The aim is to find, among 9 crystals that contain sodium, a crystal with a minimum direct gap of 0.735 eV within 0.100 eV. Candidates are calculated one after another with vdW-DF2 in SIESTA. For each candidate, the mean nearest-neighbour distance is already available from earlier calculations.

| candidate | mean nearest-neighbour distance (Å) |
|---|---|
| NaICl2O2 (Cmcm) | 2.241 |
| NaCl (rock salt) | 2.849 |
| K5NaTe3 (P-62m) | 3.323 |
| NaNbO3 (R3c) | 2.023 |
| K5NaS3 (P-62m) | 3.008 |
| NaH2IO2 (Cmcm) | 1.973 |
| NaCNO (R3m) | 1.537 |
| NaIO2F2 (Cmcm) | 2.051 |
| K5NaSe3 (P-62m) | 3.123 |

Earlier results for crystals that contain sodium show that those with a larger mean nearest-neighbour distance mostly have a smaller minimum direct gap. This guides the choice of candidates.

For K5NaSe3, the first candidate, the calculated minimum direct gap is 0.876 eV. Too high. A larger mean nearest-neighbour distance should help, so K5NaTe3 (3.323 Å) comes next and yields 0.770 eV. This is the crystal that was sought, and no further candidates need to be checked.